Identification of a crystal with a specified band gap among crystals that contain arsenic

This section describes a search among 10 crystals that contain arsenic for a band gap of 0.36 eV, with a tolerance of 0.05 eV. Calculations are performed with SCAN in VASP, one candidate at a time. Relaxed structures from r2SCAN served as input for the calculations reported here.

Before the search, the mean atomic mass of each candidate is already available, as shown in the following table.

| candidate | mean atomic mass (u) |
|---|---|
| Rb2KAsCl6 (Fm-3m) | 49.77 |
| Al5GaSbAs3P2 (Cm) | 51.09 |
| GaInSbAs (Pm) | 95.31 |
| CsHg4As3 (P4/mmm) | 145.00 |
| Ga2InAs3 (Imm2) | 79.84 |
| GaIn4Sb3As2 (Cm) | 104.41 |
| Ga3AlAs4 (P3m1) | 66.98 |
| AlGaSbAs (P3m1) | 73.35 |
| Cd2SiSnAs4 (I-4) | 83.91 |
| AlSb2As2N (I-4m2) | 72.39 |

Candidates are selected using a trend found in earlier results for crystals that contain arsenic: those with a higher mean atomic mass mostly have a smaller band gap. The first candidate is CsHg4As3, for which a band gap of 0.00 eV is obtained. The last result falls short of the target. A candidate with a lower mean atomic mass is therefore calculated: GaIn4Sb3As2 (104.41 u), which yields 0.00 eV. This result is below the target, so a crystal with a lower mean atomic mass is taken next: GaInSbAs, whose mean atomic mass is 95.31 u. It gives 0.00 eV. A lower mean atomic mass is sought in the next candidate because the last result lies below the target. This leads to Cd2SiSnAs4, with 83.91 u, which gives 0.36 eV. The target is thereby met within the tolerance, and this crystal is taken as the one looked for.